At which biaxial strain in the (001) plane does the maximum atomic spin moment of Al2CoAg (P4/mmm) reach 0.528 μB, within 0.007 μB? We answer this with PBE calculations in Quantum ESPRESSO. All structures had been relaxed with PBEsol prior to these calculations. No setting other than -3, -2, -1 and 0 % can be sampled.

A first calculation at −3 % returns 0.384 μB. The first run used a setting at one end of the available range and gave a value below the target, so only settings on one side remain. The next run, at −2 %, gives 0.449 μB. The last two results, joined by a straight line, meet the target at roughly −0.8 %. At −1 %, the nearest setting, the calculation yields 0.490 μB. A straight line through the last two runs reaches the target at about −0.1 %. The nearest available setting, 0 %, gives 0.530 μB. With 0.530 μB at 0 %, the target is reached. In total, four runs were needed.